Using PBE+D3(BJ) in VASP, I look for the biaxial strain in the (0001) plane at which GaIn3Se3S (P3m1) reaches a maximum zone-centre phonon frequency without LO shift of 295.2 cm⁻¹, within 2.0 cm⁻¹. I can run calculations only at the following settings: -3, -1.5, 0, +1.5 and +3 %.

Run one, at +3 %: 257.1 cm⁻¹. My first run used the setting at one end of the range, and its result came out too low. That leaves only settings on one side, so I ran 0 % next, which gives 275.8 cm⁻¹. A linear estimate from the two latest runs gives about -3.1 %. The closest setting I can use is -3 %. It gives 294.1 cm⁻¹. It matches the target of 295.2 cm⁻¹ within the tolerance. Search complete.